The question is at which pressure the density of InAlN2 (P3m1) reaches 5.65 g/cm³. A tolerance of 0.03 g/cm³ is allowed. Calculations with PBEsol in VASP answer it. We can run the calculation at 0, 5, 10, 15 and 20 GPa, and at no other setting.

A run at 20 GPa comes first. It returns 6.04 g/cm³. The value so far is too high. We know that pressure raises the density. The next setting is therefore 10 GPa. It gives 5.77 g/cm³. Draw a straight line through the last two points. It meets the target near 5.6 GPa. At 5 GPa, the closest setting, we get 5.63 g/cm³. The target of 5.65 g/cm³ is met within the tolerance. The search stops here.